The task was to set the strain along [100] under uniaxial stress so that Al2Cu (I4/mcm) had a volume per atom of 14.370 Å³, within 0.007 Å³. Calculations with r2SCAN in GPAW 26.7.0 answered it. Runs were possible only at -2.25, -1.5, -0.75 and 0 %.

A first run at 0 % came out at 14.483 Å³. We had a value that was too high. The physics was clear: stretching a crystal usually gives it more volume. So -1.5 % came next. Its result was 14.390 Å³. We had moved the right way, though not enough. A run at -2.25 % gave 14.355 Å³. -2.25 % and -1.5 % were neighbouring settings. The target of 14.370 Å³ lay between their results. Neither result was within the tolerance. The closer one was -2.25 %, at 14.355 Å³. A straight line between the two results reached the target at about -1.93 %.

For reference, every run is listed below in the order it was made.

```
strain (%)	volume per atom (Å³)
0	14.483
-1.5	14.390
-2.25	14.355
```